To find the biaxial strain in the (110) plane for which the band gap of CaF2 (fluorite) is 8.94 eV (within 0.02 eV), I ran a series of HSE03 calculations in the unnamed code. All calculations used structures that had previously been relaxed with HSE06. Only -3, -1.5, 0, +1.5 and +3 % can be used as settings.

A first run at 0 % results in 9.07 eV. The first result exceeds the target. To find out which way to go, I made a second run at +3 % and obtained 8.80 eV. A linear estimate from the last two points gives about +1.4 %, so I chose the nearest available setting, +1.5 %. This yields 8.94 eV. That is close enough to the target of 8.94 eV, and no further runs were needed.